Among 12 crystals of space group P6/mmm, one is sought whose volume per atom equals 17.3 Å³, to within 0.3 Å³. Candidates are calculated one after another with PBE, using VASP 6.6.1.

For all candidates, the mean atomic mass is available beforehand and appears in the table that follows.

```
candidate	mean atomic mass (u)
ScFe6Sn6	84
VFe6Ge6	63
NaMo3O9	35
LuMn3CoC	68
LuNi5	78
BaAs2	96
RbNa3O2	31
Pd6MoSi6	69
TbMn6Pb6	133
PrMn3FeB	62
YCrIr3B	121
LaYRu6Sn4	109
```

Among crystals of space group P6/mmm, previous calculations indicate that a higher mean atomic mass generally accompanies a larger volume per atom. The search is directed accordingly.

The first calculation concerns LaYRu6Sn4 and yields a volume per atom of 20.1 Å³. The value lies above the target. The next candidate is therefore BaAs2, with a lower mean atomic mass of 96 u, and its calculation yields 29.2 Å³. Against the expectation from the rule of thumb, BaAs2 gives a value further from the target. The mean atomic mass is therefore not the sole factor, and the search proceeds. Since the value exceeds the target, the search turns to a crystal with a lower mean atomic mass, namely RbNa3O2 (31 u). The result is 17.6 Å³. This crystal is therefore the one sought, and the search concludes.